At which biaxial strain in the (0001) plane does the strain normal to the plane of Bi2TeI (R-3m) come to 1.982 %, within 0.200 %? This is determined below with PBE+D3(BJ) in CP2K 2026.2. The settings considered here are restricted to -1.5, -0.75, +0.75 and +1.5 %.

The search is begun at -0.75 %, where 0.935 % is found.

It is known that a crystal that is stretched in a plane usually gets thinner across it. With the current value too low, the calculation was therefore repeated at -1.5 %, which yielded 1.915 %. With this value, the target of 1.982 % is met within the tolerance, so the search was ended after two runs.